We seek the pressure at which Ta2O5 (I4/mmm) has a volume per atom of 18.199 Å³. A deviation of 0.100 Å³ is accepted. The volume per atom is calculated with PBEsol, using Quantum ESPRESSO. Calculations are available only at the following settings: 0, 5, 10 and 20 GPa.

The first setting is 0 GPa. It gives 18.858 Å³.

So far the result is too high. It is known that pressure lowers the volume per atom. The search therefore moves to 5 GPa. The value there is 18.262 Å³.

The result is close enough to 18.199 Å³. The search is complete after two runs.